# Finding a crystal with a given density of states near the Fermi level among films that contain tungsten

There are 9 films that contain tungsten to choose from. We want a density of states near the Fermi level of 0.36 states/eV per atom, with a tolerance of 0.04 states/eV per atom. VASP 6.6.1 computes one candidate at a time with PBEsol.

The table gives the mean nearest-neighbour distance for each candidate. These values come from earlier calculations.

| candidate | crystal structure | film | mean nearest-neighbour distance (Å) |
|---|---|---|---|
| TiW(100) | Cmmm | 9.4 Å | 2.645 |
| Ta2WMo2(100) | C2/m | 6.5 Å | 2.623 |
| WMoO5(010) | Amm2 | 5.6 Å | 1.856 |
| Ti2TaWN2(110) | P4mm | 6.5 Å | 2.037 |
| IrWO5(010) | Amm2 | 7.8 Å | 1.869 |
| TaWN2(11-20) | P-6m2 | 8.7 Å | 2.112 |
| TiV2W(110) | Heusler | 6.5 Å | 2.569 |
| W2Si3Ge(010) | Amm2 | 9.1 Å | 2.529 |
| WSiC2(11-20) | R3m | 7.7 Å | 1.888 |

We limit the rule to films that contain tungsten. For these, earlier results show that a larger mean nearest-neighbour distance mostly means a higher density of states near the Fermi level. The next candidate is chosen accordingly.

1. The search begins with WMoO5(010). It gives 0.27 states/eV per atom.
2. This is too low. So a crystal with a larger mean nearest-neighbour distance comes next. That is WSiC2(11-20), with a mean nearest-neighbour distance of 1.888 Å. It gives 0.41 states/eV per atom.
3. The value is too high. We choose IrWO5(010), whose mean nearest-neighbour distance is smaller, at 1.869 Å. It returns 0.35 states/eV per atom.

That is the crystal we wanted. The search took three runs.